Which of 8 crystals of space group Imm2 that contain nitrogen has a bulk modulus of 65.7 GPa, within 5.0 GPa? The bulk modulus is calculated with PET-MAD-S 1.6 in UPET, one candidate at a time.

Earlier calculations provide these formation energies for the candidates:

```
candidate	formation energy (eV/atom)
GaIn4Sb3N2	-0.02
Ga3AsPN	-0.30
B5As3N2	-0.04
In3AsPN	-0.15
Al3AsPN	-0.69
Ti2Mo2CN	-0.74
Al3Ga2P4N	-0.61
Zr2Hf2NbC3N2	-1.39
```

Among crystals of space group Imm2 that contain nitrogen, earlier results link a higher formation energy to a lower bulk modulus in most cases. The search uses this.

1. The first candidate is Ti2Mo2CN, with a bulk modulus of 213.3 GPa.
2. Above the target. Next is GaIn4Sb3N2, whose formation energy is higher at -0.02 eV/atom, giving 66.3 GPa.

GaIn4Sb3N2 meets the target with 66.3 GPa, after two runs.